At which strain along [100] under uniaxial stress does the volume per atom of MoSi2 (I4/mmm) come to 13.74 Å³, within 0.01 Å³? We run SevenNet-0 calculations in SevenNet to find out. We restrict the search to 0, +0.75, +1.5 and +2.25 %, since the setup allows runs at these settings only.

Our first run uses 0 % and returns 13.63 Å³.

The last run leaves the value too low. It is known that stretching a crystal usually gives it more volume. Accordingly, the next run takes +1.5 %, giving 13.70 Å³.

A linear estimate from the last two runs puts the target near +2.36 %. We run the nearest available setting, +2.25 %, and get 13.74 Å³.

This is within the tolerance, so the search ends.